**On the dependence of the volume per atom of MgSn3O4 (P4mm) on pressure**

For MgSn3O4 (P4mm), we seek the pressure that brings the volume per atom to 17.27 Å³, allowing a deviation of 0.05 Å³. The values come from VASP 6.6.1 calculations with r2SCAN+D3(BJ). Calculations are available at 0, 0.5, 1 and 2 GPa and at no other settings.

A first calculation is made at 0.5 GPa and returns 16.96 Å³. So far the result is too low. It is known that pressure lowers the volume per atom, and this points the search toward 0 GPa. The value there is 17.30 Å³. With this result inside the tolerance, the search stops here, having taken two runs.